We want to find the pressure at which the volume per atom of Al2O3 (R-3c) reaches 8.25 Å³, within 0.01 Å³. To answer this, we run rigid-ion Morse calculations in LAMMPS. Calculations can be run only at the settings 0, 1.5, 3 and 6 GPa.

At 0 GPa, the first calculation yields 8.34 Å³. We know that pressure lowers the volume per atom. With the current value too high, this points to 1.5 GPa as the next setting, and the run there gives 8.29 Å³. Fitting a straight line to the last two points, we expect the target at roughly 2.7 GPa. The closest available choice, 3 GPa, yields 8.25 Å³. The result is within the tolerance of the target value, so no further runs are needed. In total the search took three runs.